**Finding the pressure that gives BaNaNbBiO6 (F-43m) the wanted mean nearest-neighbour distance**

Task: find the pressure at which the mean nearest-neighbour distance of BaNaNbBiO6 (F-43m) reaches 2.2106 Å, within 0.0030 Å. We answer this with CHGNet 0.3.0 calculations in the chgnet package. Pick the setting from this list: 0, 4, 8, 12 and 16 GPa. Other values cannot be run.

First we calculate at 12 GPa. This gives 2.1812 Å. The current value is too low. Because pressure usually brings the atoms closer together, the next setting is 4 GPa. This run gives 2.2111 Å. The result is within the tolerance. The search is done. By interpolation between the runs, the value 2.2106 Å lies at about 4.13 GPa.